# Finding a crystal with a set shear modulus among crystals of space group P3m1

To find the crystal among 14 crystals of space group P3m1 whose shear modulus is 73.2 GPa, within 6.0 GPa, the candidates were calculated one by one with MACE 0.3.16 at the MACE-MPA-0 level. From earlier calculations, the mean nearest-neighbour distance is available for every candidate, as shown in the following table.

```
candidate	mean nearest-neighbour distance (Å)
Si5SnPbC5	1.9982
Al3SbAsP	2.4566
TiVCN	2.0760
LiInS2	2.4327
Ti2CrCN2	2.0627
Al6Sb2As3P	2.6351
BaSr2Ti3O9	2.0545
YScGaN3	2.2537
ZrTiMo4N6	2.1829
GeSnPb7C7	2.3167
MnFe2Ni	2.4463
LiGaSeS	2.5713
Si7PbC8	1.9275
Ti2TaSiC2	2.2255
```

For crystals of space group P3m1, earlier results indicate that a larger mean nearest-neighbour distance usually goes together with a lower shear modulus. This helped in deciding which candidate to try. The first candidate is TiVCN, whose shear modulus comes out as 145.9 GPa. Because the last result is too high, GeSnPb7C7 was taken next, as its mean nearest-neighbour distance of 2.3167 Å is larger, and the calculation gives 15.5 GPa. From a linear estimate based on the last two results, the target lies at a mean nearest-neighbour distance of about 2.2102 Å. I therefore chose Ti2TaSiC2, the nearest remaining candidate with 2.2255 Å, which gives 138.6 GPa. A straight line through the last two results puts the target at a mean nearest-neighbour distance of about 2.2740 Å. Of the remaining candidates, YScGaN3 comes closest with 2.2537 Å, and it gives 77.6 GPa. This meets the target: YScGaN3 gives 77.6 GPa, after four runs in total.